### Search over biaxial strain in the (0001) plane for a target density of GeBiSb3Te7 (P3m1)

This search looks for the biaxial strain in the (0001) plane that gives GeBiSb3Te7 (P3m1) a density of 6.792 g/cm³ ± 0.010 g/cm³. The runs are made with rev-vdW-DF2 in VASP. Runs are possible only at -3.6, -2.4, -1.2 and 0 %.

The search begins at 0 %, which gives 6.649 g/cm³. So far the value is too low. It is known that stretching a crystal usually lowers its density. This points to -2.4 % as the next setting. The result is 6.789 g/cm³. This lies within the tolerance. The search ends after two runs.